### Screening crystals that contain boron by band gap

Search across 10 crystals that contain boron. Target band gap: 2.55 eV ± 0.20 eV. Each candidate is run with HSE06 in the unnamed plane-wave code. All structures were relaxed with rVV10 before these calculations. Available beforehand: mean atomic mass for every candidate.

| candidate | mean atomic mass (u) |
|---|---|
| BP (P-6m2) | 20.89 |
| ScB3N4 (Amm2) | 16.68 |
| AlGa2BN4 (Cm) | 29.16 |
| InB3P4 (Amm2) | 33.89 |
| B2SbN (P-6m2) | 39.35 |
| ScB2N3 (Amm2) | 18.10 |
| AlB3N4 (C2/m) | 14.43 |
| AlBN2 (Amm2) | 16.45 |
| B2PN (Imm2) | 16.65 |
| BP (Fmm2) | 20.89 |

Guide for the selection: in earlier results for crystals that contain boron, mean atomic masses and band gaps mostly move in opposite directions.

B2SbN is run first and gives 0.00 eV. This lies below the target. A crystal with a lower mean atomic mass is tried next: AlGa2BN4, at 29.16 u. The result is 3.11 eV. From a linear estimate, the target lies at a mean atomic mass of about 30.99 u. InB3P4 has 33.89 u and yields 0.00 eV. Search closed without a match. From the results so far and the selection rule, the wanted crystal should have a mean atomic mass between 29.16 u and 33.89 u, but none of the untried candidates falls in that range. Closest result: 3.11 eV for AlGa2BN4.